The task: find the pressure at which TaSbO5 (Cmcm) has a change in volume per atom of −1.9 %, give or take 0.3 %. Calculations with PBE, run in Quantum ESPRESSO, will answer it. You cannot pick any value you like here. Runs are possible at 1.5, 3, 4.5 and 6 GPa, and at no other settings.

At 6 GPa, the first run comes out at −8.4 %. The first run already used a setting at the end of the range, and its value came out too low. That leaves only the settings on one side of it, so the next run uses 3 GPa. It gives −4.2 %. Using a straight line through the two latest results, the estimate is about 1.4 GPa. The closest setting we can use is 1.5 GPa, and it yields −2.0 %. We are now within the tolerance, which ends the search after three runs.